## Reaching a target volume per atom in Li2TaNbO6 (R3) by adjusting the strain along [11-20] under uniaxial stress

We seek the strain along [11-20] under uniaxial stress at which Li2TaNbO6 (R3) has a volume per atom of 10.45 Å³, to within 0.01 Å³. The answer comes from PET-MAD-S 1.6 calculations run in UPET 0.3.1. The accessible settings are limited to -0.8, 0, +0.8 and +1.6 %.

The first setting tried is 0 %. It gives 10.50 Å³.

Because stretching a crystal usually gives it more volume, the search can respond to a value that is too high in a definite way. It continues with -0.8 %. That run gives 10.45 Å³.

The target of 10.45 Å³ is thus met within the tolerance. The search ends after two runs.